Target elastic constant C11: 429.7 GPa, within 9.0 GPa. Candidates: 8 crystals of space group P4/mmm. Calculated one by one, PBE, VASP. Each candidate already has a calculated volume per atom. The values are below.

```
candidate  volume per atom (Å³)
ZrVN2                     10.79
ZrNbC2                    12.09
ZrVC2                     11.14
TiAlCo2                   12.49
CoPt                      13.49
NiPd                      13.24
ZrTaC2                    12.03
GaAs                      20.30
```

We pick using a trend seen before in crystals of space group P4/mmm. Those with a larger volume per atom mostly have a lower elastic constant C11. The trend is not assumed beyond crystals of space group P4/mmm.

First calculation, ZrNbC2: 494.8 GPa.

The value is too high. With a larger volume per atom of 13.49 Å³, CoPt is next and gives 424.1 GPa.

This is the one. We stop here.